Which of 11 films that contain gallium has a surface energy of 0.8 J/m², within 0.1 J/m²? To answer this, we calculate the surface energy with HSE06 in the unnamed code, one candidate at a time.

The following table shows the mean nearest-neighbour distance of the candidates, as found in earlier calculations.

\begin{tabular}{lrrr}
\hline
candidate & crystal structure & film & mean nearest-neighbour distance (Å) \\
\hline
NbGaO4(001) & P2/c & 9.9 Å & 1.88 \\
GaAlSb2(110) & I-42d & 8.7 Å & 2.65 \\
Ga2O3(010) & Pbcn & 10.0 Å & 1.90 \\
GaCdSbSe(11-20) & R3m & 15.1 Å & 2.55 \\
GaAlAs2(110) & I-42d & 6.0 Å & 2.44 \\
Al2Ga3SbP4(11-20) & R3m & 5.9 Å & 2.37 \\
Ga2GeTe(110) & I-42d & 4.2 Å & 2.50 \\
ZnGaAgSe3(010) & Cm & 4.0 Å & 2.39 \\
GaAg2BS4(100) & I-4 & 5.5 Å & 2.09 \\
GaBiO3(001) & Pcca & 19.8 Å & 1.90 \\
TaGaO4(010) & P2/c & 11.2 Å & 1.89 \\
\hline
\end{tabular}

The choice is guided by earlier results for films that contain gallium. In these, a larger mean nearest-neighbour distance mostly comes with a lower surface energy.

First we calculate GaCdSbSe(11-20) and obtain 0.4 J/m². That is too low, so the next candidate should have a smaller mean nearest-neighbour distance: Al2Ga3SbP4(11-20), at 2.37 Å. It gives 0.8 J/m². With this result the search ends: this crystal is the one that was looked for.